Among 11 crystals that contain cadmium, a crystal with a shear modulus within 1 GPa of 30 GPa is sought. Each candidate is calculated in turn with SevenNet-0, using SevenNet.

The volume per atom of each candidate, known from earlier calculations, is listed below.

| candidate | structure | volume per atom (Å³) |
|---|---|---|
| AlGa3Cd4As4S4 | R3m | 24.72 |
| ZnCdSn2O4 | P4/mmm | 14.34 |
| Al4CdCuO8 | F-43m | 10.34 |
| ZnCdSnO4 | Pmma | 13.41 |
| Mg3CdH8 | Cmmm | 10.21 |
| In2CdSnO6 | P-6m2 | 14.24 |
| MgCdPt4 | P-6 | 16.47 |
| Cd6SeS5 | P3m1 | 26.85 |
| CdCoSn2O6 | R3 | 12.62 |
| CdSe | zinc blende | 29.96 |
| ZnCdO2 | P3m1 | 14.61 |

The choice is guided by earlier results for crystals that contain cadmium, in which a larger volume per atom mostly coincides with a lower shear modulus. Starting with Al4CdCuO8, the result is 53 GPa. The result exceeds the target. The next candidate therefore has a larger volume per atom: AlGa3Cd4As4S4 (24.72 Å³), which gives 17 GPa. Being below the target, this calls for a smaller volume per atom. MgCdPt4, at 16.47 Å³, gives 30 GPa. MgCdPt4 meets the target with 30 GPa, after three runs.